Setting the volume per atom of SiSn7 (P3m1) by biaxial strain in the (10-10) plane

The aim is the biaxial strain in the (10-10) plane at which the volume per atom of SiSn7 (P3m1) comes to 32.6 Å³, within 0.1 Å³. The runs use PBEsol in VASP. No setting other than -0.75, 0, +0.75 and +1.5 % can be run.

Starting at 0 %, the value is 33.0 Å³.

The current value is too high, and stretching a crystal usually gives it more volume. This points to −0.75 % as the next setting. It gives 32.6 Å³. The value falls within the tolerance, and no further runs are needed.